Crystals of four elements: screening for a given mean nearest-neighbour distance

I looked for a crystal among 13 crystals of four elements with a mean nearest-neighbour distance of 1.7888 Å, give or take 0.0300 Å. Each candidate was calculated in turn with SevenNet-l3i5 in SevenNet 0.13.0. Known mean atomic mass of the candidates:

```
candidate	mean atomic mass (u)
KNb2BiO6 (P4/mmm)	53
Mg2ZrTiO6 (I4mm)	28
LuScAl2O6 (P2_1/c)	37
BaTa2Bi2O9 (I4/mmm)	76
LaLu3Zr4O14 (R-3m)	57
KLaHf2O6 (Fm-3m)	63
GaCuHg2S4 (I-4)	83
MgZnSi2O6 (P2/m)	24
AlAgTeS (R3m)	74
K2AgSbBr6 (Fm-3m)	79
Ti2Co2MoSi3 (Cmcm)	49
ZrIn2S2N2 (P-6m2)	59
TaPb2SbS6 (C2/m)	91
```

In earlier results for crystals of four elements, the mean nearest-neighbour distance is mostly larger when the mean atomic mass is higher. This trend guides the choice.

I started with AlAgTeS, which gives 2.6774 Å. Too high. I moved to MgZnSi2O6, whose mean atomic mass is lower at 24 u, and got 1.7757 Å. This is the crystal I was looking for, so the search ends here.